The target is a density of 3.560 g/cm³ (within 0.009 g/cm³) for MgTi2O5 (Cmcm). Calculations with PBE in VASP locate the required biaxial strain in the (001) plane. Runs are available at -2, -1, 0, +1 and +2 % and at no intermediate values.

At +2 %, the initial calculation yields 3.476 g/cm³. Physical reasoning sets the next step: stretching a crystal usually lowers its density. As the value is too low, the search continues at +1 % and obtains 3.521 g/cm³. Linear estimation from the last two points suggests about +0.1 %, so 0 % is run next, yielding 3.565 g/cm³. This value is within the tolerance, and the search stops here after three runs.